The search covers 12 crystals that contain silver and seeks a density of 11.7 g/cm³, within 0.3 g/cm³. Each step is one PW91 calculation in SIESTA. Known beforehand is the mean atomic mass of every candidate:

| candidate | mean atomic mass (u) |
|---|---|
| Ag2AuSn (Amm2) | 133 |
| TiAl2Ag (P4/mmm) | 52 |
| AgAu (P4/mmm) | 152 |
| Li3LaAg4 (Im-3m) | 74 |
| CsAgCl2 (P-3m1) | 78 |
| Ag2ReTcO8 (I-4) | 52 |
| CdAg (CsCl type) | 110 |
| LiAg (CsCl type) | 57 |
| Rb4AgCl5 (Immm) | 63 |
| CdCuAg (Imma) | 95 |
| Ni4CuAgSn2 (R-3m) | 80 |
| Cu2AgIr (C2/m) | 107 |

Since earlier results for crystals that contain silver mostly pair a higher mean atomic mass with a higher density, the search is guided by the mean atomic mass. The search starts with Li3LaAg4, which gives 6.0 g/cm³. To raise the result, the next crystal has a higher mean atomic mass: Ag2AuSn, 133 u, giving 11.1 g/cm³. A linear estimate puts the target at a mean atomic mass of about 140 u. AgAu, at 152 u, is the nearest remaining candidate and gives 14.1 g/cm³. After three runs, the search ends without a match. The results so far and the rule that guided the search put the wanted mean atomic mass between 133 u and 152 u, but no untried candidate falls in that range. The closest result was that of Ag2AuSn, at 11.1 g/cm³.